Screening of crystals that contain selenium for a set density

Among 12 crystals that contain selenium, a crystal with a density of 9.37 g/cm³, within 0.20 g/cm³, is sought. Each density comes from a PBE calculation in VASP 6.6.1, done one candidate after another. The table lists the mean atomic mass of each candidate, which is already known.

| candidate | mean atomic mass (u) |
|---|---|
| In3Se (P4mm) | 105.86 |
| Nb2SnSe (P4/mmm) | 95.87 |
| BiSe (CsCl type) | 143.98 |
| Hg2Se (R-3m) | 160.05 |
| Pt3Se (Cu3Au type) | 166.05 |
| AsSe2 (I4/mmm) | 77.62 |
| SbSe3 (Cu3Au type) | 89.67 |
| Sb2Se (antifluorite) | 107.50 |
| In2SbSe3 (P1) | 98.05 |
| LuPbSe3Br (P3m1) | 116.50 |
| PbSe (Fmm2) | 143.09 |
| Ca2SiSe6 (Fm-3m) | 64.67 |

In earlier results for crystals that contain selenium, crystals with a higher mean atomic mass mostly show a higher density, and the candidates are chosen accordingly. The search begins with SbSe3, which gives 6.68 g/cm³. Since the result is too low, LuPbSe3Br is chosen for its higher mean atomic mass (116.50 u). It gives 6.64 g/cm³. LuPbSe3Br moved the result away from the target. Mean atomic mass is evidently not the only factor, and the search continues. PbSe follows, as its mean atomic mass of 143.09 u is higher and the last result was too low. The result is 4.06 g/cm³. The result for PbSe moved away from the target, against the rule of thumb, so mean atomic mass is not all that counts. The search goes on. Since the result is too low, Pt3Se is chosen for its higher mean atomic mass (166.05 u). It gives 16.78 g/cm³. Using a straight line through the last two results, the target mean atomic mass is about 152.67 u. Among the remaining candidates Hg2Se is closest, at 160.05 u, and yields 9.98 g/cm³. Since the result is too high, BiSe is chosen for its lower mean atomic mass (143.98 u). It gives 9.37 g/cm³. The search is complete, since this crystal's result is within the tolerance.